The task is to find the strain along [100] under uniaxial stress that gives AgMo (Cmmm) a transverse strain of -1.17 %, to within 0.10 %. The runs use PBEsol in VASP. Calculations are available only at the following settings: -2.4, -1.2, +1.2 and +2.4 %.

At -1.2 %, the result is 0.59 %.
The value so far is too high. Since a crystal that is stretched in one direction usually shrinks across it, the next run moves to +2.4 %, which gives -1.22 %.
The result is close enough to the target of -1.17 %, and the search stops here.
Between the runs, an interpolation places -1.17 % at about +2.30 %.